For WTe2 (single layer), the share of Te replaced by S giving a lattice parameter b of 5.7559 Å, within 0.0300 Å, is located through PBEsol calculations in SIESTA. Permitted settings for the runs are 0, 25, 62.5, 87.5 and 100 %. Intermediate values are not available.

Starting at 25 % gives 6.0936 Å. The value is above target. To find the direction, the next run is at 0 %: 6.2516 Å. A straight-line estimate gives about 78 %. The nearest setting, 87.5 %, yields 5.7607 Å. This is close enough to 5.7559 Å. The search is complete.